One at a time, 11 crystals of space group R3m are examined with PBEsol in VASP to find a crystal whose mean nearest-neighbour distance comes to 3.1897 Å, within 0.0300 Å.

For each candidate, the mean atomic mass is available in advance, as shown here.

```
candidate	mean atomic mass (u)
Cd8Te3Se4S	101.9
LiBrO3	27.0
Al2Co2Cu3	51.8
SnPb3Te4	156.3
NiAgSbCl	80.9
In5Au2Sb7	130.0
MnInF3	45.4
SbAs4P3	64.3
Sc2PdPtBi2	134.9
Pt4TeS7	94.4
Al2Ga3Sb2N3	54.9
```

In crystals of space group R3m, as earlier calculations show, a higher mean atomic mass mostly coincides with a larger mean nearest-neighbour distance. The search takes this tendency as its guide.

For NiAgSbCl, the first crystal examined, the result is 2.5212 Å.

With the value below the target, SnPb3Te4 is chosen for its higher mean atomic mass of 156.3 u. Its result is 3.1839 Å.

This is the crystal the search was meant to find, and it took two runs to reach it.